Runs with PET-OMat-S+D3(BJ) in UPET are used to find the biaxial strain in the (100) plane at which BiSbTe2S (Cm) reaches a density of 6.932 g/cm³. A deviation of up to 0.008 g/cm³ is accepted. Runs are possible only at -1.6, -0.8, 0, +0.8 and +1.6 %.

At +0.8 %, the first run yields 6.856 g/cm³. The value so far is too low. We know that stretching a crystal usually lowers its density. This points to 0 % as the next setting. It gives 6.894 g/cm³. A straight line through the last two runs reaches the target at about -0.80 %. The nearest available setting is -0.8 %. It gives 6.933 g/cm³. The tolerance is met, so the search ends. It took three runs in total.